There are 12 crystals of space group Cmmm to choose from, and the target is a mean nearest-neighbour distance of 1.934 Å, within 0.040 Å. Each candidate gets its own PBE calculation in the unnamed plane-wave code.

For every candidate, the mean atomic mass is known in advance, as follows.

```
candidate   mean atomic mass (u)
HfSi                      103.29
SnSiO4                     35.13
Si3SnO8                    27.58
AlMo                       61.47
MoTeO6                     39.94
W2MoSe9                    97.86
HfGeO4                     52.52
Si3PbO8                    34.95
SrCa2Pd3O6                 48.59
Li7Pb2                     51.44
Fe3Co2Pt                   80.08
Si3GeO8                    23.74
```

For crystals of space group Cmmm, earlier calculations suggest that the mean nearest-neighbour distance is mostly larger when the mean atomic mass is higher. The choice of candidates follows that trend. First up is Si3PbO8, with a result of 1.832 Å. To bring the value up, a crystal with a higher mean atomic mass is chosen: MoTeO6, at 39.94 u. It gives 1.908 Å. This crystal fits, and the search ends here.